We look for a crystal among 12 crystals of space group Pmmm whose maximum atomic spin moment is 1.1 μB, to within 0.2 μB. Candidates are calculated one by one with PBE+U in VASP 6.6.1. Earlier calculations provide the volume per atom for all candidates. They are collected here.

\begin{tabular}{lr}
\hline
candidate & volume per atom (Å³) \\
\hline
LaGdCo4Ni6 & 14.12 \\
Ca2LaMn3O7 & 13.86 \\
Eu2AlPd5Si4 & 17.71 \\
Gd3Pd4As2P2 & 19.25 \\
Ba2YMn3O7 & 14.60 \\
KBa3V4O12 & 12.44 \\
Ba2LuNi3O7 & 13.39 \\
Gd3Tl10Fe & 27.85 \\
Sr3Mn4CdO8 & 14.29 \\
Li2Gd2Fe5Cu3 & 15.11 \\
Sr2LuMn3O7 & 13.61 \\
Ba2SrMn3O7 & 14.94 \\
\hline
\end{tabular}

We rely on a trend seen in earlier results for crystals of space group Pmmm. Those with a larger volume per atom mostly have a larger maximum atomic spin moment.

1. Starting with Li2Gd2Fe5Cu3, we obtain 7.1 μB.
2. Since the result exceeds the target, the next choice is KBa3V4O12, whose volume per atom of 12.44 Å³ is smaller. It yields 1.2 μB.

So this is the crystal that was looked for, and no further candidates need to be checked.